Here is a search problem. Which of these 12 crystals of space group F-43m has a formation energy of -1.4781 eV/atom to within 0.1000 eV/atom? We answer it with VASP at the PBEsol level, one candidate after another.

We start from the mean nearest-neighbour distance of the candidates, which earlier calculations provide:

\begin{tabular}{lr}
\hline
candidate & mean nearest-neighbour distance (Å) \\
\hline
ScTiIr4 & 2.72 \\
NaLaHfTiO6 & 2.11 \\
TiPd5 & 2.68 \\
Cr4FeCuS8 & 2.26 \\
KLaScHfO6 & 2.21 \\
Mn4NiCuO8 & 1.93 \\
ZnNiAuPt & 2.62 \\
LiInFe4O8 & 2.00 \\
Sc2AuSn & 2.98 \\
BaMnWSnO6 & 2.13 \\
TaCoW2 & 2.69 \\
V4GaO8 & 1.88 \\
\hline
\end{tabular}

To choose the next candidate, we use a trend from earlier results for crystals of space group F-43m: where the mean nearest-neighbour distance is larger, the formation energy is mostly higher too.

Starting with LiInFe4O8, we get -1.3251 eV/atom. That's above the target. Next is Mn4NiCuO8, whose mean nearest-neighbour distance is smaller at 1.93 Å, and it gives -1.4852 eV/atom. So this crystal is the one we were looking for.